## Search over pressure for a target volume per atom of SiC (zinc blende)

For SiC (zinc blende), the pressure is varied until the volume per atom is within 0.03 Å³ of 9.81 Å³. All runs use r2SCAN in GPAW 26.7.0. The data set contains runs at 0, 5, 10 and 15 GPa and at no other settings.

Starting value: 10.40 Å³ at 0 GPa. Value so far: too high. Physically, pressure lowers the volume per atom. The search therefore moves to 5 GPa, with the result 10.18 Å³. A linear estimate based on the last two runs gives 13.4 GPa. The closest available setting is 15 GPa. It yields 9.80 Å³. The result matches 9.81 Å³ within the tolerance. The search ends after three runs.